### Ti3VSi4 (Pm): matching a target lattice parameter a by varying the pressure

The question was at which pressure the lattice parameter a of Ti3VSi4 (Pm) reached 4.81 Å, within 0.01 Å. We answered it with PBE calculations in SIESTA 5.4.2. We could run the calculations at 0, 5, 10, 15 and 20 GPa and at no other settings.

The search began at 10 GPa, which gave 4.89 Å.

Pressure usually shortens the lattice parameters. The value so far was too high, so this fixed the side to search. We ran 15 GPa and obtained 4.85 Å.

The linear estimate from the last two runs was about 20.0 GPa. The nearest setting we could use was 20 GPa. There the value was 4.82 Å.

This lay within the tolerance of the target, so we stopped.